### Searching crystals that contain tantalum for a target mean nearest-neighbour distance

The aim is a mean nearest-neighbour distance of 2.166 Å, within 0.030 Å, among 13 crystals that contain tantalum. Each candidate gets its own MACE-MPA-0 calculation in MACE 0.3.16. Known mean atomic mass for all candidates:

| candidate | structure | mean atomic mass (u) |
|---|---|---|
| TaAs2 | C2/m | 110 |
| TaNbN2 | Imm2 | 75 |
| Ta2Al3 | I4/mmm | 89 |
| Ta2Se5 | I4/mmm | 108 |
| TaNbW | Amm2 | 153 |
| YTaSiGeO8 | I-4m2 | 42 |
| HfTaSi2Ge2 | C2 | 93 |
| Ta2V2C3N | Fmm2 | 64 |
| TaNbGa2N4 | P-6m2 | 59 |
| LaTiTaO6 | P312 | 52 |
| TaNb2WC4 | P4/mmm | 75 |
| Ta2CN | Cm | 97 |
| TaWSiC | R3m | 101 |

Previous data on crystals that contain tantalum link a higher mean atomic mass to a larger mean nearest-neighbour distance in most cases, and that steers which candidate comes next.

1. The search starts with Ta2Al3, whose mean nearest-neighbour distance comes out at 2.818 Å.
2. The result lies above the target, so the search moves to a lower mean atomic mass. LaTiTaO6, at 52 u, gives 2.035 Å.
3. The linear estimate from the last two results is a mean atomic mass of about 58 u. Of the crystals left, TaNbGa2N4, at 59 u, is nearest, and it gives 2.158 Å.

Found it. This crystal meets the tolerance after three runs.